Finding the biaxial strain in the (001) plane at which Ba2ZrSnO6 (P4/mmm) reaches a set band gap

Target: a band gap of 2.138 eV, within 0.020 eV, for Ba2ZrSnO6 (P4/mmm). Setting varied: biaxial strain in the (001) plane. Method: PBEsol in VASP 6.6.1. No setting other than -2.4, -1.2, 0, +1.2 and +2.4 % can be run.

The first run, at 0 %, gives 2.351 eV. One run cannot show the direction for a value above the target. A run at +2.4 % is added and gives 2.138 eV. The value falls within the tolerance, and no further runs are needed.